# Finding a wanted volume per atom among crystals that contain hafnium

We search 12 crystals that contain hafnium for a volume per atom of 9.962 Å³, within 0.400 Å³. Each candidate is calculated in turn with r2SCAN in the unnamed code. We already have the mean atomic mass for every candidate, as follows.

| candidate | mean atomic mass (u) |
|---|---|
| HfTaC2 (P4/nmm) | 95.9 |
| HfNb2N3 (I4/mmm) | 67.7 |
| HfTiTe2 (P-62m) | 120.4 |
| HfNbCN (P2_1/m) | 74.4 |
| ZrHf3N4 (I4/mmm) | 85.3 |
| Hf3WSi8 (Amm2) | 78.7 |
| HfSi3O8 (C2/m) | 32.6 |
| HfSi3O8 (C222) | 32.6 |
| LiHf2 (I4/mmm) | 121.3 |
| HfTi3N4 (I4/mmm) | 47.3 |
| Zr2Hf2C (P4/mmm) | 110.3 |
| HfAlWC (P-6m2) | 100.3 |

In earlier results for crystals that contain hafnium, mean atomic mass and volume per atom mostly rise together. We pick candidates with this in mind.

1. The search begins with LiHf2. The calculated volume per atom is 20.886 Å³.
2. Too high. Next is HfTi3N4, whose mean atomic mass is lower at 47.3 u. The result is 10.098 Å³.

This meets the target of 9.962 Å³. The search ends here.